This entry follows a search through 12 point defects in crystals that contain sulfur for a change in volume per atom of −1.6 %, within 0.2 %. Each candidate is calculated in turn with HSE06, using the unnamed plane-wave code. The table below lists the distance to the site's neighbours of each candidate, as found in earlier calculations.

```
candidate     crystal structure                      defect  mean distance to neighbours (Å)
Ag2HgSnSe2S2                 C2                      25% Au                           2.7697
Ga2S3                      P6_1  Cd-doped, cell of 30 atoms                           2.5366
ZnCu2GeS4                Pmn2_1  Si-doped, cell of 32 atoms                           2.1472
AlAgS2                     P3m1                    5.56% Te                           2.6069
Cu2GeSe2S                  Imm2  Sb-doped, cell of 30 atoms                           2.6410
ZnCd5Se2S4                   Cm  Cl-doped, cell of 24 atoms                           2.7680
MgHgS2                       Cm  Cu-doped, cell of 32 atoms                           2.3325
In2SeS2                  I4_1md   P-doped, cell of 40 atoms                           2.5333
CuSbS2                     Pnma   C-doped, cell of 32 atoms                           2.0215
BaLaAlS4                 P2_1/m  Si-doped, cell of 28 atoms                           2.1179
Ga2TeS2                  I4_1md  Sb-doped, cell of 40 atoms                           2.6291
Cu2HgGeS4                Pmn2_1  Cd-doped, cell of 32 atoms                           2.5520
```

Earlier results for point defects in crystals that contain sulfur show that those with a larger distance to the site's neighbours mostly have a larger change in volume per atom. This helps decide which candidate to try next.

Starting with AlAgS2 with 5.56% Te, we get 2.8 %. Too high. We move to a smaller distance to the site's neighbours and try C-doped CuSbS2 (2.0215 Å), which gives −1.7 %. That matches the target of −1.6 %, so the search ends here.